For Mn2AsP (Pmc2_1), the biaxial strain in the (001) plane giving a maximum atomic spin moment of 1.624 μB within 0.005 μB is sought through PBE calculations in GPAW. Runs are available at -1.5, -0.75, 0, +0.75 and +1.5 % and at no intermediate values.

We start at 0 % and obtain 1.666 μB. This is too high, and one run does not indicate the direction, so a second run at +1.5 % follows. It gives 1.716 μB. A straight line through the last two runs reaches the target near -1.26 %. The nearest available setting, -1.5 %, gives 1.626 μB. The search ends at -1.5 % with 1.626 μB, after three runs.